**Matching a prescribed maximum zone-centre phonon frequency without LO shift within a set of crystals of space group R3m that contain phosphorus**

To find which of 10 crystals of space group R3m that contain phosphorus reaches a maximum zone-centre phonon frequency without LO shift of 327.86 cm⁻¹ within 4.00 cm⁻¹, the candidates are calculated one by one with MACE-MPA-0+D3(BJ) in MACE. Values of the bulk modulus, known from earlier calculations, are collected below for all candidates.

```
candidate,bulk modulus (GPa)
CaMgPI,48
Ga2AsP,81
Al2Ga3As4P,83
Al3In2As3P2,77
In5As3P2,63
Al2AsP,96
Ga5AsP4,83
Al6GaP7,99
Ga5SbAs2P2,72
In5Sb2AsP2,53
```

Among crystals of space group R3m that contain phosphorus, a higher bulk modulus has mostly gone with a higher maximum zone-centre phonon frequency without LO shift in earlier results, and the choice of candidates follows this. With Ga5SbAs2P2 as the first candidate, the result is 367.65 cm⁻¹. The result is too high, so the next candidate should have a lower bulk modulus: In5As3P2, at 63 GPa, which gives 328.33 cm⁻¹. Since the result is close enough to the target of 327.86 cm⁻¹, this is the crystal sought, found after two runs.